I now ask what biaxial strain in the (001) plane brings the volume per atom of Al7CuRu8 (I4/mmm) to 13.19 Å³, allowing a tolerance of 0.01 Å³. To find out, I carried out a series of r2SCAN calculations in VASP 6.6.1. The available data are limited to the settings 0, +0.5, +1 and +1.5 %.

The run at +1 %, with which I began, gives 13.33 Å³. The search has so far produced a value that is too high. As stretching a crystal usually gives it more volume, the setting to try next is +0.5 %. Its result is 13.26 Å³. The straight line through the previous two results meets the target near 0.00 %. I chose 0 % as the closest setting and obtained 13.19 Å³. With this result inside the tolerance, no further runs are needed. The search took three runs.